For VMnCS (P3m1), we search for the biaxial strain in the (0001) plane at which the net spin moment per atom equals 0.507 μB within 0.005 μB. All runs use PBE in VASP. The calculations start from structures already relaxed with PBEsol. The set of possible settings consists of -1.2, 0, +1.2 and +2.4 % and nothing in between.

At 0 %, the first calculation yields 0.455 μB. The result lies below the target. To find the direction, we run at +1.2 %, which yields 0.482 μB.

A straight line through the last two runs reaches the target at about +2.3 %. The nearest available setting, +2.4 %, gives 0.509 μB. This matches the target 0.507 μB within the tolerance, so no further run is needed. The search uses three runs.